The task: among 13 crystals of space group P3m1, find a crystal with a band gap of 0.969 eV, within 0.070 eV. FLEUR with WC calculates one candidate after another. We use crystal structures that PBEsol relaxed beforehand.

The known mean atomic mass of all candidates appears in the following table.

```
candidate  mean atomic mass (u)
InBN2                        38
CdHgTeS                     118
YSc2In3N6                    51
AuBiTe2                     165
YCuTe2                      102
Ca2BiCl                      81
CaMgTe2                      80
HfMoSi                      101
AlGaBAs3                     55
ZrHfW2C2                    110
YAlGaN3                      38
HgZnTe2                     130
TaNbCN                       75
```

The choice follows a trend from earlier results for crystals of space group P3m1: those with a higher mean atomic mass mostly have a smaller band gap.

For CaMgTe2, the first candidate, the calculated band gap is 2.262 eV. Too high, so we pick a crystal with a higher mean atomic mass, namely HgZnTe2 at 130 u. It yields 0.000 eV. Joining the last two results by a straight line, we expect the target at a mean atomic mass of about 109 u. ZrHfW2C2, at 110 u, lies nearest and gives 0.000 eV. A lower mean atomic mass should raise the value, so we try Ca2BiCl (81 u) and find 0.970 eV. With this result, the search has found the crystal it needs.